Which of 9 crystals of space group P-4m2 has a minimum direct gap of 1.8 eV, within 0.1 eV? To find out, the minimum direct gap is calculated with PBE0 in PySCF for one candidate at a time. The crystal structures had been relaxed beforehand with r2SCAN.

The following table gives the mean atomic mass, known already, for all candidates.

```
candidate   mean atomic mass (u)
Ga2SbAs                     84.0
HfSnO4                      60.2
HfGeO4                      52.5
YNbO4                       41.0
Si3Ge                       39.2
AlGaIn2Sb4                 101.7
HfTiO4                      48.4
SiGe3                       61.5
HfSiO4                      45.1
```

In the search that follows, one guide is the trend seen earlier for crystals of space group P-4m2: where the mean atomic mass is higher, the minimum direct gap is mostly smaller.

The first candidate is YNbO4, whose minimum direct gap comes out at 4.2 eV. The result lies above the target. The next candidate therefore has a higher mean atomic mass, namely Ga2SbAs at 84.0 u, and gives 1.1 eV. This is too low, so a crystal with a lower mean atomic mass comes next: SiGe3, with 61.5 u. It gives 1.8 eV. Since this falls within the tolerance, the search is complete and this crystal is the answer.